### Crystals that contain iron screened for a given minimum direct gap

A minimum direct gap of 0.468 eV, within 0.050 eV, is looked for among 12 crystals that contain iron. Candidates are calculated singly with LDA in GPAW. The mean nearest-neighbour distance of each candidate, known from earlier calculations, is listed in the table below.

| candidate | structure | mean nearest-neighbour distance (Å) |
|---|---|---|
| FeP2 | Pnnm | 2.202 |
| Ca2FeH6 | Fm-3m | 1.767 |
| BaSrFeH6 | F-43m | 1.836 |
| FeAs2 | Pnnm | 2.310 |
| BaMgFeH6 | F-43m | 1.795 |
| CeFe4P12 | Im-3 | 2.238 |
| FeS2 | Pnnm | 2.177 |
| BaCdFeH6 | F-43m | 1.792 |
| TaFeSb | half-Heusler | 2.526 |
| Ba2FeI6 | Fm-3m | 2.819 |
| Mg2FeH6 | Fm-3m | 1.692 |
| NbFeSb | half-Heusler | 2.526 |

Previous calculations on crystals that contain iron mostly show a smaller minimum direct gap for those with a larger mean nearest-neighbour distance. The search was guided accordingly.

1. First, BaSrFeH6 is tried, giving 1.154 eV.
2. The value lies above the target, and a candidate with a larger mean nearest-neighbour distance is taken: FeAs2 (2.310 Å), which gives 0.454 eV.

The target of 0.468 eV is met within the tolerance, so this crystal is the one that was looked for.